For BaSrTi2O6 (P4/mmm) we seek the strain along [001] under uniaxial stress that brings its mean nearest-neighbour distance to 2.1383 Å, allowing a tolerance of 0.0004 Å. The calculations are run with rigid-ion Morse in LAMMPS. It should be borne in mind that the computations are limited to -1, -0.5, 0, +0.5 and +1 %.

The opening run is made at 0 %, and it returns 2.1342 Å.

Our value is too low at this stage. Since stretching a crystal usually moves its atoms apart, the next setting to try is +1 %, and it gives 2.1385 Å.

We are within the tolerance, so the search is complete.